The question now is which of 13 crystals of space group Cmmm has a volume per atom of 17.4 Å³, to within 0.3 Å³. I calculate the volume per atom with vdW-DF-C09 in SIESTA, one candidate at a time. The following table gives the mean atomic mass of the candidates, which is known beforehand.

\begin{tabular}{lr}
\hline
candidate & mean atomic mass (u) \\
\hline
SiGeO4 & 27.45 \\
NbSO & 46.99 \\
Ba2SrSn3O9 & 57.49 \\
VCoO4 & 28.98 \\
TaSO & 76.34 \\
AlCu & 45.26 \\
RuSO & 49.71 \\
TiWO4 & 49.28 \\
NiCu & 61.12 \\
IrSO & 80.09 \\
HfTiGe2 & 92.90 \\
HfV3N4 & 48.42 \\
HfI2F2 & 94.06 \\
\hline
\end{tabular}

For crystals of space group Cmmm, I know from earlier results that the volume per atom mostly rises with the mean atomic mass. Where I need a larger volume per atom, I pick a candidate whose mean atomic mass is higher.

1. My first choice is NiCu, with a result of 10.9 Å³.
2. Since the value lies below the target, I choose a crystal with a higher mean atomic mass. This is IrSO (80.09 u), which gives 13.6 Å³.
3. The result is too low. The next candidate should have a higher mean atomic mass, so I take HfI2F2, with 94.06 u, and obtain 30.7 Å³.
4. Since the value lies above the target, I choose a crystal with a lower mean atomic mass. This is HfTiGe2 (92.90 u), which gives 17.2 Å³.

This is close enough to the target of 17.4 Å³, so I stop here with this crystal after four runs.